Aim: to find the biaxial strain in the (001) plane at which the volume per atom of FeCo3Ni3Pt (P4mm) reaches 11.279 Å³, within 0.004 Å³. Method: EAM calculations in LAMMPS. The protocol allows calculations at -1.5, -1, -0.5 and 0 % and at no intermediate or further settings.

The first run is made at 0 % and gives 11.331 Å³.

The current result is too high. It is known that stretching a crystal usually gives it more volume, so the search moves to -0.5 %, where the value is 11.307 Å³.

Drawing a straight line through the two latest results puts the target near -1.08 %, so the next run is at -1 %. It gives 11.279 Å³.

With this result inside the tolerance, the search is concluded.